Searching crystals that contain niobium for a wanted density of states near the Fermi level

We look for a density of states near the Fermi level of 0.36 states/eV per atom, to within 0.03 states/eV per atom, among 10 crystals that contain niobium, calculating the candidates one by one with r2SCAN in VASP 6.6.1. Before starting, we gather the mean nearest-neighbour distances of the candidates from earlier calculations, as shown in the table below.

```
candidate           mean nearest-neighbour distance (Å)
Nb3GeSnC3 (Pmm2)                                   2.15
KYNb2O6 (I-42m)                                    2.12
Nb2SiAs (P6_3/mmc)                                 2.55
NbAg (R-3m)                                        2.83
TiNbAlC (P-3m1)                                    2.33
Nb2BAs (P6_3/mmc)                                  2.39
TaNbCo2Ru2 (Imm2)                                  2.56
Nb2SbC (P6_3/mmc)                                  2.40
Nb3AlPtW3 (R3)                                     2.60
TiNbSi2 (P4/mmm)                                   2.56
```

Earlier results for crystals that contain niobium show that those with a larger mean nearest-neighbour distance mostly have a higher density of states near the Fermi level, and we use this to guide the choice.

1. For the first candidate, Nb3AlPtW3, the calculation gives 1.12 states/eV per atom.
2. To bring the result down, we choose KYNb2O6, whose mean nearest-neighbour distance is smaller at 2.12 Å. The calculation gives 0.38 states/eV per atom.

With this result inside the tolerance, the search has found its crystal after two runs.